### Search over pressure for a target density in H4CN2O (P-42_1m)

Using the unnamed code with rVV10, runs for H4CN2O (P-42_1m) at different values of pressure are made until the density comes within 0.01 g/cm³ of 1.60 g/cm³. We can run at 0, 2, 4 and 6 GPa, with nothing in between.

At 0 GPa, the first calculation returns 1.41 g/cm³.
Because pressure raises the density, a value that is too low means stepping toward 4 GPa. Result: 1.60 g/cm³.
This meets the tolerance. Search finished.